We have been working through 10 crystals of space group R-3m to find one with a mean nearest-neighbour distance of 2.92 Å, within 0.03 Å, by calculating the mean nearest-neighbour distance of each candidate in turn with r2SCAN+SOC in the unnamed code.

We started from the known mean atomic mass of all candidates, given in the table below.

```
candidate	mean atomic mass (u)
GaCuO2	41
ZrTiC2	41
Ge2B13	19
Ta3Mo2	147
ZrVC2	42
PbSnS2	98
ZrNbC2	52
CoPtO2	72
ZrTaC2	74
TaVC2	64
```

Earlier results for crystals of space group R-3m show that those with a higher mean atomic mass mostly also have a larger mean nearest-neighbour distance, and this was used to guide the choice of candidates.

A first calculation, for ZrTiC2, yielded a mean nearest-neighbour distance of 2.24 Å. As that fell short of the target, PbSnS2 followed, a crystal with a higher mean atomic mass (98 u), and it gave 2.92 Å. The search therefore stopped with this crystal as the one being looked for.